A search was made for the biaxial strain in the (100) plane at which the volume per atom of CdP2 (Pna2_1) equals 23.4 Å³ to within 0.1 Å³, using PBEsol as implemented in Quantum ESPRESSO. Only the settings -1, 0, +1 and +2 % can be examined, as the runs are restricted to these values.

A first run at 0 % produces 22.9 Å³. Because stretching a crystal usually gives it more volume, a result that is too low points to the side of the range where +2 % lies, and the run at that setting gave 23.4 Å³. This is close enough to the target of 23.4 Å³, and the search ended after two runs.